# Search over biaxial strain in the (10-10) plane for a target density of RbLaS2 (R-3m)

At which biaxial strain in the (10-10) plane does the density of RbLaS2 (R-3m) reach 3.936 g/cm³, within 0.010 g/cm³? Calculations with r2SCAN in the unnamed plane-wave code are used to find it. The available settings are -2.4, -1.2, 0, +1.2 and +2.4 %, and runs at any other setting are not possible.

Starting at 0 % gives 3.876 g/cm³. Value too low. The correction follows from the fact that stretching a crystal usually lowers its density, so -2.4 % is run next and gives 4.006 g/cm³. The last two results, joined by a straight line, reach the target at about -1.1 %. At -1.2 %, the nearest available setting, the result is 3.940 g/cm³. This matches the target within tolerance. Three runs in total.